Goal: find the strain along [100] under uniaxial stress at which the minimum direct gap of LaScO3 (Pnma) is 3.77 eV, give or take 0.01 eV. The calculations are done with PBEsol in the unnamed plane-wave code. Only a fixed set of settings is available for runs, namely 0, +1.5, +3 and +4.5 %.

We start at +1.5 % and get 3.90 eV. The value is too high, but one run does not show the direction. We try 0 % next and get 3.93 eV. Wrong direction. We go to the other side instead, at +3 %, and get 3.84 eV. A linear estimate based on the last two runs lands at about +5.3 %. The run at the nearest setting, +4.5 %, gives 3.77 eV. That meets the target: at +4.5 % we get 3.77 eV, close enough to 3.77 eV. It took four runs in total.